A series of HSE06 calculations with PySCF was used to identify the biaxial strain in the (0001) plane at which the minimum direct gap of MoS2 (P6_3/mmc) comes to 2.11 eV, within 0.02 eV. Prior to these calculations, the geometries were relaxed with PBE+D3(BJ). Calculations are available only at the following settings: -1.6, -0.8, 0, +0.8 and +1.6 %.

We began at 0 %, which yields 2.32 eV. This is too high, and since the direction of change is not yet known, a second run was made at -0.8 %. It gives 2.42 eV.

A linear estimate from the last two results places the target near +1.68 %. At the closest available setting, +1.6 %, we obtain 2.12 eV. This agrees with the target of 2.11 eV within the tolerance, and the search ends after three runs.

For reference, all calculations are collected below in the sequence in which they were carried out.

| strain (%) | minimum direct gap (eV) |
|---|---|
| 0 | 2.32 |
| -0.8 | 2.42 |
| 1.6 | 2.12 |